Tuning AlGa5As6 (C222) to a chosen density by varying the biaxial strain in the (001) plane

We want to find the biaxial strain in the (001) plane that brings the density of AlGa5As6 (C222) to 4.900 g/cm³, give or take 0.008 g/cm³, using MACE-MPA-0 in MACE 0.3.16. Runs can be done at -2, -1, 0, +1 and +2 %, but not at any setting in between or beyond.

A first calculation at +1 % yields 4.796 g/cm³.

The value we have is too low, and we know that stretching a crystal usually lowers its density. That points us to -1 %. This run gives 4.880 g/cm³.

That moved in the right direction without getting there, so we go on to -2 % and get 4.919 g/cm³.

Between -2 % and -1 %, two neighbouring settings, the result crosses the target of 4.900 g/cm³, yet neither result is close enough to count. The best we can offer is -2 %, which gives 4.919 g/cm³. Linear interpolation places the target near -1.5 %.

The following table gathers the runs above, listed in the sequence in which they were performed.

| strain (%) | density (g/cm³) |
|---|---|
| 1 | 4.796 |
| -1 | 4.880 |
| -2 | 4.919 |